We want to find the biaxial strain in its plane at which NbS2 (single layer) has a film height of 3.117 Å, within 0.009 Å. To find it, we use calculations with GFN1-xTB, carried out in tblite. Calculations are available only at the following settings: -3, -1.5, 0, +1.5 and +3 %.

The search begins at 0 %, where the result is 3.031 Å. This lies below the target. To learn which way the value moves, we add a run at -1.5 %, and it gives 3.077 Å.

A linear estimate from the last two runs puts the target at about -2.8 %. The nearest setting we can use is -3 %, and it gives 3.123 Å. That is close enough to 3.117 Å, and the search stops after three runs.